Screening crystals that contain lead for a chosen minimum direct gap

We are looking for a minimum direct gap of 0.416 eV, within 0.060 eV, among 10 crystals that contain lead. The minimum direct gap is calculated for one crystal at a time, with RPBE in SIESTA. Earlier calculations give the volume per atom for each candidate, as listed here.

| candidate | volume per atom (Å³) |
|---|---|
| ZrSnPb2O6 (P4mm) | 15.056 |
| Mg2PbSe3 (P-3m1) | 25.132 |
| CdPbTeSe (P3m1) | 41.120 |
| CdPb2S3 (P-3m1) | 26.020 |
| CaTi2PbO6 (P4/mmm) | 12.415 |
| RbPb2PBr2 (P-6m2) | 35.541 |
| BaPbCl2F2 (R-3m) | 28.480 |
| BaTi2PbO6 (P4/mmm) | 13.107 |
| HfPbSO2 (P4/mmm) | 18.183 |
| HfPbO3 (cubic perovskite) | 14.685 |

Among crystals that contain lead, a larger volume per atom has mostly gone with a smaller minimum direct gap in earlier results, which tells us where to look. Our first calculation is for HfPbO3, and it gives a minimum direct gap of 2.518 eV. Too high a result points to a larger volume per atom, and RbPb2PBr2, at 35.541 Å³, is calculated next, yielding 0.392 eV. The result is close enough, so the search can stop here with this crystal.